## Search among crystals with the rutile structure for a target volume per atom

To find which of 11 crystals with the rutile structure reaches a volume per atom of 20.308 Å³ within 0.400 Å³, we ran PBEsol calculations in GPAW, one candidate at a time.

For each candidate, the mean atomic mass was known beforehand:

| candidate | mean atomic mass (u) |
|---|---|
| RuO2 | 44 |
| WS2 | 83 |
| PbBr2 | 122 |
| ZrO2 | 41 |
| IrO2 | 75 |
| VSe2 | 70 |
| CeO2 | 57 |
| GeO2 | 35 |
| RhSe2 | 87 |
| CaH2 | 14 |
| PtF2 | 78 |

Earlier results for crystals with the rutile structure showed that those with a higher mean atomic mass mostly have a larger volume per atom. This guided the choice of candidates. We started with ZrO2, which gave 12.633 Å³. This was too low, so a crystal with a higher mean atomic mass came next: VSe2, whose mean atomic mass is 70 u. It gave 19.655 Å³. Following a straight line through the last two points, we aimed for a mean atomic mass of about 73 u. The nearest remaining crystal, IrO2 at 75 u, gave 10.479 Å³. This went the wrong way for IrO2, contrary to the rule of thumb. Clearly the mean atomic mass did not account for everything, and the search continued. Since the result was too low, we chose PbBr2, with a higher mean atomic mass (122 u). Its result was 37.337 Å³. Joining the last two results by a straight line gave a mean atomic mass of about 92 u. We took RhSe2, the nearest remaining candidate at 87 u, and got 20.283 Å³. That matched the target of 20.308 Å³, and no further crystals were checked.